### A chosen transverse speed of sound for ScSb (rock salt), reached by varying the share of Sb replaced by P

The target for ScSb (rock salt) is a transverse speed of sound of 3.4 km/s, within 0.1 km/s. The setting to find is the share of Sb replaced by P, and PBEsol calculations in VASP 6.6.1 are used for it. Keep in mind that runs are restricted to 0, 25, 50, 75 and 100 %.

We start at 25 % and get 2.9 km/s. The value is below the target. To see which way the setting acts, we try 75 % and get 3.7 km/s. A linear estimate from the last two points puts the target near 56 %. We run the closest available setting, 50 %, and get 3.2 km/s. This search comes up empty. The results for 50 % and 75 %, which are next to each other, bracket 3.4 km/s, but neither is within the tolerance. 50 % gets closest, at 3.2 km/s. A straight line between them crosses the target at roughly 60 %.